In4BP5 (Cm): setting the mean nearest-neighbour distance by varying the share of In replaced by Al

The aim is to find the share of In replaced by Al that brings the mean nearest-neighbour distance of In4BP5 (Cm) to 2.275 Å, with a tolerance of 0.004 Å. Runs were done with GFN1-xTB in tblite. Calculations can be carried out at 0, 50, 75 and 100 % only.

The initial run was done at 0 % and yields 2.357 Å. The first run was made at an extreme of the available settings, and its result was too high. Only settings on one side therefore remain, so 50 % was tried next. This gave 2.285 Å. The change was in the right direction but too small, so the next run was made further on, at 100 %. This gives 2.262 Å. A linear estimate from the last two runs puts the target at about 72 %. The closest setting available, 75 %, was used and gives 2.273 Å. This falls within the tolerance, so the search is complete after four runs.